To find the share of As replaced by P giving RbCd4As3 (R-3m) a volume per atom of 26.329 Å³ (tolerance 0.100 Å³), a series of PBE calculations was run in VASP 6.6.1. Permitted settings for the runs: 0, 16.7, 50, 83.3 and 100 %.

At 16.7 %, the calculated value is 27.872 Å³. The value lies above the target. To fix the direction, a further run at 0 % is made. It gives 28.235 Å³. A straight line through the last two points meets the target at about 88 %, so the next run is at 83.3 %, the nearest available setting. It gives 26.396 Å³. The result is within the tolerance, so no further runs are needed. Total: three runs.